### Which of the crystals of two elements has the wanted band gap

Search among 10 crystals of two elements for one with a band gap of 1.39 eV, with a tolerance of 0.04 eV. The band gap of each candidate is calculated in turn, with PBE in Quantum ESPRESSO 7.5. Relaxation of the structures was done separately, with rev-vdW-DF2, ahead of these runs.

Already available for every candidate is the mean atomic mass, listed here.

| candidate | structure | mean atomic mass (u) |
|---|---|---|
| PbO | Pmn2_1 | 112 |
| SnO | Pmn2_1 | 67 |
| PbS | rock salt | 120 |
| SiC | zinc blende | 20 |
| MnCl2 | R-3m | 42 |
| SiC | P-6m2 | 20 |
| MoO3 | Pnma | 36 |
| PbO | P4/nmm | 112 |
| MoSe2 | P6_3/mmc | 85 |
| SnS | Pnma | 75 |

Previous data on crystals of two elements link a higher mean atomic mass to a smaller band gap in most cases, and that steers which candidate comes next. The search starts with PbO (P4/nmm), whose band gap comes out at 1.28 eV. The result lies below the target, so the search moves to a lower mean atomic mass. MoSe2, at 85 u, gives 0.84 eV. This goes the wrong way, with MoSe2 further from the target than the previous candidate. More than mean atomic mass matters here, and the search carries on. With the value too low, MnCl2 comes next for its lower mean atomic mass of 42 u, and it gives 1.89 eV. A linear estimate from the last two results places the target near a mean atomic mass of 62 u. The closest remaining candidate is SnO (67 u), which gives 1.40 eV. Found it. This crystal meets the tolerance after four runs.